This search looks for the share of Ti replaced by Zr that gives HfTi3NbN5 (Imm2) a lattice parameter a of 3.1164 Å, to within 0.0070 Å. Each run is an r2SCAN calculation in VASP. Calculations are available only at 0, 33.3, 66.7 and 100 %.

The search starts at 0 %. This gives 3.0672 Å.

A result that is too low at an extreme setting leaves settings on one side only. The search therefore continued with 33.3 %. This run gave 3.1209 Å.

This is within the tolerance, and the search ended.

Between the runs, an interpolation puts exactly 3.1164 Å at about 30.5 %.